**Finding the thickness of a film with (10-10) faces that gives InP (wurtzite) a target band gap**

Find the thickness of a film with (10-10) faces for which the band gap of InP (wurtzite) is 1.08 eV, to within 0.03 eV. The band gap comes from PBE calculations in VASP. The crystal structures were relaxed beforehand with LDA, a different method from the one used here. The available settings are 3.6, 7.1, 10.7 and 14.3 Å. There are no runs at any other setting.

The first run is at 10.7 Å and gives 1.15 eV. Too high, and one run alone gives no direction. At 3.6 Å the result is 1.82 eV. The step went the wrong way, so we switch sides to 14.3 Å. It gives 1.07 eV. That is within the tolerance, so the search stops here.